**Dependence of the mean nearest-neighbour distance of Zr2Hf2CN3 (P3m1) on biaxial strain in the (0001) plane**

This search determines the biaxial strain in the (0001) plane that brings the mean nearest-neighbour distance of Zr2Hf2CN3 (P3m1) to 2.292 Å (tolerance 0.002 Å). Each run is a PBEsol calculation in VASP. Runs are available only at -1.5, 0, +1.5 and +3 %.

Run 1 at 0 %: 2.258 Å. The last result is too low. Given that stretching a crystal usually moves its atoms apart, the search continues with +3 %. The result there is 2.292 Å. This meets the target of 2.292 Å within the allowed deviation. No further runs are needed.